### A search among crystals of two elements for a crystal with a given maximum zone-centre phonon frequency without LO shift

Aim of this experiment: find, among 11 crystals of two elements, one with a maximum zone-centre phonon frequency without LO shift of 554.5 cm⁻¹ (tolerance 10.0 cm⁻¹). Method: r2SCAN+D4 in VASP, one candidate after the other. Previous calculations provide the volume per atom of all candidates, and we summarise them in the table that follows.

```
candidate    structure  volume per atom (Å³)
GaN        zinc blende                  11.3
GaAs       zinc blende                  22.5
SrMg         CsCl type                  36.6
ZnS        zinc blende                  19.4
MgAu         CsCl type                  17.2
InN        zinc blende                  15.5
AlAs       zinc blende                  22.6
AuSb2         fluorite                  26.3
NaBr         rock salt                  25.6
InAs          wurtzite                  28.2
AlP           wurtzite                  20.3
```

For crystals of two elements, earlier results indicate that the maximum zone-centre phonon frequency without LO shift is mostly lower when the volume per atom is larger. The next candidate is chosen with this in mind.

For GaAs, the first candidate, the maximum zone-centre phonon frequency without LO shift is 270.4 cm⁻¹.

The result is below the target. We therefore choose a candidate with a smaller volume per atom, namely GaN (11.3 Å³), and obtain 558.6 cm⁻¹.

The search is complete: this is the crystal we were after, found after two runs.